## In2O3 (R-3c): solving for the share of In replaced by Al at a wanted maximum zone-centre vibration frequency

For In2O3 (R-3c), I searched for the share of In replaced by Al that gives a maximum zone-centre vibration frequency of 562 cm⁻¹ within 8 cm⁻¹, using PBE in VASP. The setting can only take the values 0, 25, 50, 75 and 100 %.

A first run at 75 % yields 686 cm⁻¹.
That is too high, and one run does not show which direction helps, so I ran 25 % as well: 607 cm⁻¹.
Right direction, too short. Going further, to 0 %, gives 566 cm⁻¹.
That is within the tolerance of the target, so the search stops here after three runs.